Using HSE06 in VASP 6.6.1, candidates from 17 crystals of two elements are calculated in turn to find an effective hole mass of 0.96 mₑ, within 0.04 mₑ. Band gap of each candidate, from earlier calculations:

| candidate | structure | band gap (eV) |
|---|---|---|
| TiO2 | I4_1/amd | 3.7 |
| GeTe2 | P4_12_12 | 1.1 |
| In3Ru | P4_2/mnm | 0.6 |
| HfSe2 | P4_2/nmc | 0.8 |
| SnO2 | Pa-3 | 2.6 |
| ZnS | wurtzite | 3.4 |
| Si3N4 | P6_3/m | 5.8 |
| MgSe | wurtzite | 3.6 |
| ZnTe | wurtzite | 2.2 |
| CdS | zinc blende | 2.1 |
| GeS2 | I-42d | 3.8 |
| SrSe | CsCl type | 2.2 |
| Cu3P | ReO3 type | 1.4 |
| HfS2 | P4_2/nmc | 1.5 |
| GaN | zinc blende | 3.1 |
| PbSe | rock salt | 0.8 |
| GeSe2 | P4_12_12 | 2.1 |

Earlier results for crystals of two elements show that those with a larger band gap mostly have a larger effective hole mass. This guides the choice.

A first calculation for GaN gives 0.41 mₑ.

To raise the result, the next crystal has a larger band gap: Si3N4, at 5.8 eV. Its calculation gives 0.96 mₑ.

Close enough to 0.96 mₑ, so this crystal is the one looked for.